For Ca2Nb2O7 (Fd-3m), the biaxial strain in the (110) plane that gives a strain normal to the plane of 0.298 % within 0.060 % is determined with MACE-MPA-0+D3(BJ), using MACE 0.3.16. The available settings are limited to -1, -0.5, +0.5 and +1 %.

At +1 %, a value of −0.607 % is obtained in the first run. Because a crystal that is stretched in a plane usually gets thinner across it, and the value so far is too low, the search was moved to −0.5 %. A value of 0.320 % was found. This is within the tolerance, and the search ends after two runs. An interpolation between the runs gives about −0.464 % for exactly 0.298 %.